At what share of W replaced by Ta does the lattice parameter b of HfW3O8 (C2/m) reach 6.0591 Å, within 0.0200 Å? Calculations with optB88-vdW in SIESTA answer this. Only 0, 33.3, 66.7 and 100 % are open to calculation.

The first run, at 33.3 %, gives 5.8044 Å. That is too low. One run does not show which way to go, so we try 0 %. This gives 5.6654 Å.

A straight line through the last two runs reaches the target near 94 %. The nearest available setting is 100 %, which gives 6.0588 Å. That is within the tolerance, so no further run is needed. Total: three runs.

Below is every run so far, listed in order of execution.

| share replaced (%) | b (Å) |
|---|---|
| 33.3 | 5.8044 |
| 0 | 5.6654 |
| 100 | 6.0588 |